Finding the strain along [001] under uniaxial stress at which AlGa3As2P2 (Pmm2) reaches a target mean nearest-neighbour distance

At which strain along [001] under uniaxial stress does the mean nearest-neighbour distance of AlGa3As2P2 (Pmm2) come to 2.4397 Å, within 0.0004 Å? This was determined from GFN1-xTB calculations in tblite. Only the settings -1, 0, +1 and +2 % are accessible in the present set of runs.

At −1 %, the initial calculation yields 2.4309 Å. At this stage the result was too low. It is known that stretching a crystal usually moves its atoms apart, so +1 % was chosen next, giving 2.4368 Å. From a straight line through the two most recent points, the target lies at roughly +2.0 %. At +2 %, the closest setting available, we obtain 2.4397 Å. The result agrees with the target of 2.4397 Å within the tolerance, so the search stopped here.

In the following table, the runs are collected in the order in which they were carried out.

| strain (%) | mean nearest-neighbour distance (Å) |
|---|---|
| −1 | 2.4309 |
| 1 | 2.4368 |
| 2 | 2.4397 |